The task is to find, among 15 crystals of two elements, one whose mean nearest-neighbour distance is 2.46 Å to within 0.04 Å. Each candidate is calculated in turn with RPBE in GPAW.

The table below lists the mean atomic mass of each candidate, which is already known.

| candidate | structure | mean atomic mass (u) |
|---|---|---|
| Li3Sb | P6_3/mmc | 35.65 |
| Cr2Al | I4/mmm | 43.66 |
| AlN | wurtzite | 20.49 |
| LaPd3 | Cu3Au type | 114.54 |
| CO2 | P3_121 | 14.67 |
| RuAs2 | Pnnm | 83.64 |
| VAl3 | I4/mmm | 32.97 |
| FeSn2 | P4/mmm | 97.75 |
| Si5C | P3m1 | 25.41 |
| MnHg | CsCl type | 127.76 |
| GeO2 | P3_221 | 34.88 |
| RbF | zinc blende | 52.23 |
| BSb | CsCl type | 66.28 |
| NbMo | R-3m | 94.43 |
| GaN | wurtzite | 41.87 |

We can use what is known about crystals of two elements. In earlier results, those with a higher mean atomic mass mostly had a larger mean nearest-neighbour distance, and we choose the next candidate accordingly.

The search starts at CO2, and the mean nearest-neighbour distance we obtain is 1.41 Å. Since we are below the target, we move to a higher mean atomic mass. The candidate is NbMo (94.43 u), and it gives 2.76 Å. A straight line through the last two results puts the target at a mean atomic mass of about 76.71 u. Of the candidates left, RuAs2 comes nearest, with 83.64 u, and it gives 2.48 Å. So this crystal fits the target within the tolerance, and we stop here.